# Mg4Ta2O9 (P-3c1): setting the effective electron mass by biaxial strain in the (11-20) plane

The question is which biaxial strain in the (11-20) plane brings the effective electron mass of Mg4Ta2O9 (P-3c1) to 0.969 mₑ, within 0.020 mₑ. Calculations with PBEsol in VASP answer it. Runs are possible only at -2.4, -1.2, 0, +1.2 and +2.4 %.

The search starts at 0 %. The result is 1.110 mₑ. That is too high. The direction is not yet clear, so a second run follows at +2.4 %. It gives 1.310 mₑ. Fitting a straight line to the last two points puts the target at about −1.7 %. The run at −1.2 %, the nearest option, gives 1.032 mₑ. The linear estimate from the last two runs is about −2.0 %. The closest setting on offer is −2.4 %. The result is 0.964 mₑ. The value falls inside the tolerance. The search took four runs in all.